The search concerns 10 crystals of four elements, of which one with an effective electron mass of 0.93 mₑ (within 0.03 mₑ) is wanted. Each effective electron mass is calculated separately with vdW-DF3-opt2 in Quantum ESPRESSO. The minimum direct gap of each candidate is known from earlier calculations and is listed below.

| candidate | structure | minimum direct gap (eV) |
|---|---|---|
| Mg4ZnCdO6 | P-3m1 | 2.184 |
| H4CN2O | P2_12_12 | 5.247 |
| ZnSiSbP | I2_12_12_1 | 0.405 |
| Mg4ZnHgO6 | P-3m1 | 1.121 |
| PH13C16O2 | P-1 | 1.159 |
| Ca2AuBrO2 | R-3m | 2.867 |
| Mg4ZnSnO6 | P-3m1 | 1.195 |
| BeAg2GeS4 | I-42m | 0.580 |
| Li2CdSnS4 | I-42m | 1.743 |
| Zn2AlAgSe4 | I-42m | 1.048 |

The choice is guided by earlier results for crystals of four elements, in which those with a larger minimum direct gap mostly have a larger effective electron mass.

Mg4ZnSnO6 is calculated first and yields 0.79 mₑ. This is too low, so a crystal with a larger minimum direct gap is taken next: Li2CdSnS4, with 1.743 eV. It gives 0.23 mₑ. With Li2CdSnS4, the search moves away from the target despite the rule of thumb, indicating that the minimum direct gap is not all that counts. Further candidates are considered. As the value is too low, Ca2AuBrO2 is calculated next, its minimum direct gap being larger at 2.867 eV. The result is 0.56 mₑ. The result falls short of the target, and a candidate with a larger minimum direct gap is therefore chosen, namely H4CN2O (5.247 eV). It yields 0.92 mₑ. The target is met by this crystal, so no further candidates are examined.